The question was which of 10 lead-doped crystals had a substitution energy of 3.5 eV, within 0.3 eV. We calculated the substitution energy one candidate at a time, with r2SCAN in the unnamed code.

Each candidate had a distance to the site's neighbours from previous calculations. These values are listed below.

```
candidate    crystal structure                                                             defect  mean distance to neighbours (Å)
SrCuAs                P6_3/mmc                                         Pb-doped, cell of 24 atoms                            2.785
ScAl3C3               P6_3/mmc                                         Pb-doped, cell of 56 atoms                            2.235
GaInCuAgSe4                I-4                                         Pb-doped, cell of 32 atoms                            2.907
Cu5Au3Sn8                 P2/m                                         Pb-doped, cell of 32 atoms                            2.870
TaNb2C3                   Immm  Pb-doped, +2% biaxial strain in the (001) plane, cell of 30 atoms                            2.352
BaZnPdSb2               P4/nmm                                         Pb-doped, cell of 30 atoms                            2.827
CaAl2O4                 P2_1/m                                         Pb-doped, cell of 28 atoms                            2.249
Ta3NbC4                   Cmmm                                         Pb-doped, cell of 32 atoms                            2.337
Zr5Ga3O               P6_3/mcm                                         Pb-doped, cell of 36 atoms                            2.834
AlAgHg2S4                I-42m                                         Pb-doped, cell of 40 atoms                            2.850
```

Among lead-doped crystals, a larger distance to the site's neighbours had mostly gone with a lower substitution energy in earlier results. We used this to choose.

1. The search began with Pb-doped GaInCuAgSe4, which gave 1.3 eV.
2. That was too low. So a crystal with a smaller distance to the site's neighbours came next: Pb-doped SrCuAs, with 2.785 Å. It gave 1.8 eV.
3. The linear estimate gave a distance to the site's neighbours of about 2.370 Å. Pb-doped TaNb2C3, at 2.352 Å, was the nearest candidate left. Its result was 7.6 eV.

The target window for distance to the site's neighbours was set at 2.352 Å to 2.785 Å. It followed from the earlier results and the rule that guided the search. No candidate left untried had a distance to the site's neighbours inside it. The nearest value was Pb-doped SrCuAs's, 1.8 eV. The search ended there.